The biaxial strain in the (001) plane is sought at which the volume per atom of Zn2BeHgTe4 (Pm) comes to 31.22 Å³ (tolerance 0.08 Å³). Method: MACE-MPA-0 in MACE. Only the settings 0, +1.5, +3 and +4.5 % are available for runs.

The run at +3 % comes out at 30.64 Å³.

Value too low. Since stretching a crystal usually gives it more volume, next: +4.5 %, giving 31.19 Å³. This matches 31.22 Å³ within the tolerance. The search ends after two runs.